# A search of crystals that contain barium by elastic constant C33

I used PET-OMat-S in UPET 0.3.1 to find which of 8 crystals that contain barium reaches an elastic constant C33 of 156.0 GPa. The tolerance was 9.0 GPa, and each run covered one candidate. The mean nearest-neighbour distance of every candidate is already known from earlier calculations. I have listed them below.

| candidate | structure | mean nearest-neighbour distance (Å) |
|---|---|---|
| BaZrGa2O6 | P4/mmm | 2.082 |
| Ba2InAsO6 | P4/mmm | 2.154 |
| Ba2HfMnO6 | P4/mmm | 2.184 |
| Ba2PBr | R-3m | 3.293 |
| K3BaSe2Br | P4/mmm | 3.289 |
| K3BaSe2I | P4/mmm | 3.379 |
| K3BaSe2Cl | P4/mmm | 3.233 |
| BaHfTi2O6 | P4/mmm | 2.089 |

I went by a trend seen in earlier results for crystals that contain barium. Those with a larger mean nearest-neighbour distance mostly have a lower elastic constant C33.

The search began with K3BaSe2I. That gives 46.1 GPa. The result is below the target. I moved to a crystal with a smaller mean nearest-neighbour distance, K3BaSe2Cl with 3.233 Å. It comes out at 49.0 GPa. The value is too low. Next came Ba2HfMnO6, with a smaller mean nearest-neighbour distance of 2.184 Å. That gives 276.8 GPa. I stopped the search after three runs without a match. We were aiming for 156.0 GPa. The results and the search rule put the wanted mean nearest-neighbour distance between 2.184 Å and 3.233 Å. No candidate left untried has a mean nearest-neighbour distance in that window. The closest was K3BaSe2Cl, with 49.0 GPa.